The search concerns AlGa2N3 (I-4m2): which biaxial strain in the (001) plane gives a volume per atom of 11.018 Å³, within 0.010 Å³? It is carried out with PBEsol in VASP 6.6.1. Only the settings -1, -0.5, 0, +0.5 and +1 % can be used for runs.

The first run is made at 0 %. Result: 11.062 Å³. The value so far is too high. Since stretching a crystal usually gives it more volume, -1 % was run next. It gave 10.960 Å³.

The last two runs, joined by a straight line, point to about -0.43 %. At -0.5 %, the nearest available, 11.012 Å³ is obtained. This is close enough to the target. The search was completed in three runs.